This section determines, by calculation with MACE-MPA-0 in MACE, the biaxial strain in the (001) plane that gives ZrO2 (P2_1/c) a volume per atom of 12.200 Å³ to within 0.020 Å³. At settings other than -1.5, -0.75, 0, +0.75 and +1.5 %, no runs could be done.

A first run is made at 0 %. It gives 12.309 Å³.

It is known that stretching a crystal usually gives it more volume. With the current value too high, the search therefore moves to -0.75 %, where the result is 12.212 Å³.

The deviation from the target is now within the tolerance, and the search is concluded.